# A wanted density among crystals of two elements

Question: which of 11 crystals of two elements reaches a density of 2.73 g/cm³, within 0.20 g/cm³? I answer it one calculation at a time, with PBE+D3(BJ) in the unnamed plane-wave code.

The table gives the known mean atomic mass of every candidate.

| candidate | mean atomic mass (u) |
|---|---|
| VN2 (I4/mcm) | 26 |
| LaP (rock salt) | 85 |
| AgCl (rock salt) | 72 |
| MgS (P6_3mc) | 28 |
| SnTe (rock salt) | 123 |
| CuSi12 (P-62m) | 31 |
| CuAu3 (Cu3Au type) | 164 |
| KI (rock salt) | 83 |
| Ga3Se (Cu3Au type) | 72 |
| AgI (P6_3mc) | 117 |
| CeO2 (CdI2 type) | 57 |

Previous results for crystals of two elements link mean atomic mass and density. Those with a higher mean atomic mass mostly have a higher density, and I choose on that basis.

First candidate: Ga3Se. Result: 5.92 g/cm³.

The result is above the target, so the next pick has a lower mean atomic mass. That is CuSi12, with 31 u, and it gives 2.74 g/cm³.

This is the crystal I was looking for.